The task is to find the pressure that brings the lattice parameter a of HfN (rock salt) to 4.531 Å, within 0.002 Å. Each run is a PBE calculation in SIESTA. Only the settings 0, 2, 4, 6 and 8 GPa are open to us.

At 0 GPa, the first run yields 4.555 Å.

So far the value is too high. We know that pressure usually shortens the lattice parameters. The search therefore moves to 2 GPa. The result is 4.543 Å.

A linear estimate from the last two runs points to about 4.0 GPa. The closest setting we can use is 4 GPa. The result there is 4.532 Å.

This meets the target within the tolerance. The search took three runs.